# Search over biaxial strain in the (001) plane for a chosen in-plane stress of CoSe (P4/nmm)

Question: at which biaxial strain in the (001) plane does the in-plane stress of CoSe (P4/nmm) reach 1.66 GPa, within 0.40 GPa? Answered with LDA calculations in SIESTA. Only the settings -2, -1, +1 and +2 % are open for runs.

Starting at −2 %, the result is −4.22 GPa. The value so far is too low. Since more stretching needs more tensile stress, the next setting is −1 %, which gives −1.84 GPa.

On a straight line through the last two runs, the target falls at about +0.5 %. The run at +1 %, closest to that, gives 1.48 GPa. This meets the target within the tolerance, and no further runs are needed.